This section determines the shear strain between [100] and [001] for which the mean nearest-neighbour distance of Al2GaInN4 (I-42m) is 1.954 Å within 0.001 Å. All runs use PBE in VASP 6.6.1. Runs are available at 0, +2.25, +4.5 and +6.75 % and at no intermediate or further settings.

At 0 %, the first calculation gives 1.959 Å.

The first run used a setting at one end of the available range, and the result was too high. Only settings on one side are therefore left, and +2.25 % was run next. It gave 1.953 Å.

This is sufficiently close to the target of 1.954 Å, so the search ends after two runs.